Screening crystals of space group Pmm2 that contain oxygen for a target formation energy

Among 10 crystals of space group Pmm2 that contain oxygen, one with a formation energy of -1.423 eV/atom, within 0.040 eV/atom, is sought. Calculations with PBE+D3(BJ) in VASP are run one candidate at a time. Earlier calculations give the volume per atom of each candidate. The table lists these values.

<table>
<tr><th>candidate</th><th>volume per atom (Å³)</th></tr>
<tr><td>ScBiO3</td><td>14.798</td></tr>
<tr><td>ZrTaGe2O8</td><td>10.791</td></tr>
<tr><td>Mg2ZrGeO6</td><td>12.873</td></tr>
<tr><td>MgGeI2O2</td><td>20.738</td></tr>
<tr><td>In2BrClO2</td><td>20.787</td></tr>
<tr><td>TiHgCl2O2</td><td>18.464</td></tr>
<tr><td>ZrNbGe2O8</td><td>10.717</td></tr>
<tr><td>MgPbI2O2</td><td>23.866</td></tr>
<tr><td>AlAgSeO</td><td>23.827</td></tr>
<tr><td>TiZnCl2O2</td><td>16.688</td></tr>
</table>

We choose candidates using a trend in earlier results for crystals of space group Pmm2 that contain oxygen. In these, the formation energy is mostly higher when the volume per atom is larger. The search begins with TiZnCl2O2. Its formation energy is -1.999 eV/atom. This is under the target. Next is In2BrClO2, with a larger volume per atom of 20.787 Å³. The result is -1.434 eV/atom. This crystal is the one we looked for. The search ends here.